Isotropic strain as a control on the volume per atom of Te (P3_121)

At which isotropic strain does the volume per atom of Te (P3_121) reach 39.85 Å³, within 0.08 Å³? I answer this question with calculations using r2SCAN in the unnamed code. Calculations are available only at the following settings: -0.82, 0, +2.5, +2.82 and +3 %.

A first calculation at 0 % yields 36.44 Å³. The value so far is too low. Since a stretched lattice has more volume per atom, I move to +2.82 %, which gives 39.61 Å³. On a linear estimate from the last two runs, the target lies at about +3.03 %. The next run was therefore at +3 %, which is as close as the settings allow, and it gives 39.81 Å³. This lies within the tolerance of the target, so I end the search here, after three runs.